# Finding a target work function among films that contain nitrogen

Among 14 films that contain nitrogen, we look for one whose work function equals 4.16 eV within 0.07 eV. VASP 6.6.1 calculates the work function at the PBE level for one candidate at a time.

Earlier calculations give the mean nearest-neighbour distance of each candidate, as listed below.

| candidate | crystal structure | film | mean nearest-neighbour distance (Å) |
|---|---|---|---|
| NbMoN2(11-20) | P-6m2 | 4.4 Å | 2.02 |
| ScGaInN3(100) | P2_1/m | 5.6 Å | 2.02 |
| HfTaN2(11-20) | P-6m2 | 9.1 Å | 2.14 |
| AlWCN(11-20) | P3m1 | 9.4 Å | 1.93 |
| ZrTiN2(110) | P4/mmm | 4.4 Å | 2.12 |
| Ta2VN3(11-20) | – | 9 Å, V at the surface | 2.12 |
| ZrHf2CN2(10-10) | P-3m1 | 5.6 Å | 2.07 |
| HfN(001) | rock salt | 18.2 Å | 2.23 |
| HfTiN2(110) | P4/mmm | 6.6 Å | 2.14 |
| Zr2HfN3(001) | I4/mmm | 20.6 Å | 2.25 |
| ZrWN2(11-20) | P-6m2 | 5.5 Å | 2.12 |
| Hf3CN2(010) | Immm | 6.9 Å | 2.22 |
| Ga3AsN2(100) | I-4m2 | 7.0 Å | 2.02 |
| Hf2CN(010) | Pmmn | 6.9 Å | 2.23 |

Within films that contain nitrogen, a larger mean nearest-neighbour distance mostly means a smaller work function, as earlier results show. This trend steers the selection.

The search begins with Ta2VN3(11-20). Its work function comes out at 4.04 eV. That is too low, so the next candidate has a smaller mean nearest-neighbour distance: ZrHf2CN2(10-10), at 2.07 Å. It gives 3.83 eV. The result for ZrHf2CN2(10-10) moves away from the target, against the rule of thumb, so mean nearest-neighbour distance is not the only factor. The search continues. To raise the value, we pick a crystal with a smaller mean nearest-neighbour distance, NbMoN2(11-20) at 2.02 Å. It gives 4.05 eV. The value undershoots, so we select AlWCN(11-20), whose mean nearest-neighbour distance of 1.93 Å is smaller. This gives 4.13 eV. That result matches the target within the tolerance, and this crystal is the one the search looks for.